Out of 12 crystals of three elements, one with a bulk modulus of 253.19 GPa is wanted, within 7.00 GPa. The bulk modulus of each candidate is calculated separately, with GFN1-xTB in tblite. Previous calculations provide the volume per atom for all candidates, summarised here.

| candidate | structure | volume per atom (Å³) |
|---|---|---|
| Ti2CN | P4/mmm | 9.5 |
| Al5In3P8 | Cm | 23.2 |
| B5As2P3 | R3m | 12.4 |
| ZrW3Se8 | P-6m2 | 20.1 |
| Al5As3P2 | Imm2 | 21.5 |
| Si4SnC5 | I-4m2 | 11.7 |
| AlGa2As3 | C222 | 23.2 |
| B5SbP4 | Imm2 | 12.7 |
| Si2Ge7Sn | R3m | 24.6 |
| Si5Ge2Sn | Pm | 23.6 |
| SiGe2C5 | I-42m | 10.1 |
| In2AsP | Pmn2_1 | 27.3 |

Among crystals of three elements, a larger volume per atom has mostly gone together with a lower bulk modulus in earlier results, and the search uses this to choose the next candidate. We start with AlGa2As3, which gives 58.98 GPa. This is too low, so the next candidate has a smaller volume per atom: Ti2CN, whose volume per atom is 9.5 Å³. It gives 257.23 GPa. The result lies within the tolerance, which makes this the crystal the search set out to find.